Strain along [001] under uniaxial stress as a control of the volume per atom in Ge3Sn3N8 (Pm)

The aim is the strain along [001] under uniaxial stress that brings the volume per atom of Ge3Sn3N8 (Pm) to 14.759 Å³ within 0.010 Å³. The calculations use PBE in GPAW. Calculations are available only at -2, -1, 0, +1 and +2 %.

At -1 %, the first calculation yields 14.792 Å³. It is known that stretching a crystal usually gives it more volume. As the result was too high, the search moved to -2 % and obtained 14.723 Å³. The target of 14.759 Å³ lies between the results for -2 % and -1 %, which are neighbouring settings, but neither is within the tolerance. The closer one is -1 %, with 14.792 Å³. Linear interpolation between the two reaches the target at about -1.5 %.